# Finding the strain along [0001] under uniaxial stress at which RbCa4AsO3 (P-6m2) reached a chosen volume per atom

In this example we wanted to know at which strain along [0001] under uniaxial stress the volume per atom of RbCa4AsO3 (P-6m2) reached 24.955 Å³, within 0.030 Å³. We answered this with PBE calculations in CP2K. We could only run calculations at -1.6, -0.8, 0, +0.8 and +1.6 %, so we limited the search to these settings.

Our first run was at 0 %. It gave 25.275 Å³. We were too high at this stage. Since stretching a crystal usually gives it more volume, we moved to −0.8 %, on the side that should correct this. That run gave 25.112 Å³.

Using a linear estimate from the last two runs, we expected the target at about −1.57 %. The run at −1.6 %, the nearest available setting, gave 24.950 Å³. The value lay within the tolerance, and the search was complete after three runs.

For reference, every run from the steps above is collected here in the order it was carried out.

| strain (%) | volume per atom (Å³) |
|---|---|
| 0 | 25.275 |
| −0.8 | 25.112 |
| −1.6 | 24.950 |